The task is to find the biaxial strain in the (0001) plane at which PtSb (NiAs type) has a volume per atom of 20.486 Å³, to within 0.040 Å³. Calculations with PET-OMAD-S, performed in UPET 0.3.1, provide the answer. Runs are available at -2, -1, 0, +1 and +2 % and at no other settings.

We begin at 0 % and obtain 20.588 Å³. Because the current value is too high and stretching a crystal usually gives it more volume, the setting is moved accordingly. The run at -1 % gives 20.367 Å³. The settings -1 % and 0 % are neighbours, and the target of 20.486 Å³ lies between their results, but neither result is within the tolerance. The closer of the two is 0 %, with 20.588 Å³. A straight line between the two results reaches the target at about -0.5 %.